Calculations with B3LYP in VASP were used to find, among 10 crystals that contain bromine, one whose minimum direct gap is 1.513 eV, within 0.200 eV. One candidate was calculated at a time. All structures used here had first been relaxed with PBEsol.

The following table lists the mean atomic mass of each candidate, as already known:

| candidate | structure | mean atomic mass (u) |
|---|---|---|
| Cs2SiI5Br | I4mm | 112.03 |
| Rb2SiI5Br | I4mm | 101.49 |
| NaBrF | I4/mmm | 40.63 |
| K2SiI5Br | I4mm | 91.19 |
| CsBrF | I4/mmm | 77.27 |
| CaBr2 | Pnnm | 66.63 |
| Na2SiI5Br | I4mm | 87.61 |
| LiBrF | I4/mmm | 35.28 |
| RbLiIBr | R3m | 74.80 |
| RbLiBrCl | R3m | 51.94 |

For crystals that contain bromine, a higher mean atomic mass has been found in earlier results to go mostly with a smaller minimum direct gap. The choice was guided by this.

The search was started with CsBrF, which gave 4.327 eV.

The result exceeded the target, and Cs2SiI5Br, whose mean atomic mass was 112.03 u, was chosen for its higher mean atomic mass. It gave 1.350 eV.

This agrees with the target of 1.513 eV within the tolerance, and the search was concluded with this crystal. In total, two runs were made.